# Finding the shear strain between [001] and [110] that gives BaSrTi2O6 (Fm-3m) a target band gap

The task is to find the shear strain between [001] and [110] at which BaSrTi2O6 (Fm-3m) has a band gap of 1.74 eV, to within 0.01 eV. The calculations use PBEsol in Quantum ESPRESSO 7.5. The structures used here had already been relaxed with another method, PBE. Only 0, +1.12, +2.25 and +3.38 % can be chosen as settings for a run.

The first run, at +1.12 %, gives 1.71 eV.

The value is below the target, but one run does not show the direction. So we try 0 %, which gives 1.74 eV.

This is close enough to 1.74 eV, so the search is complete after two runs.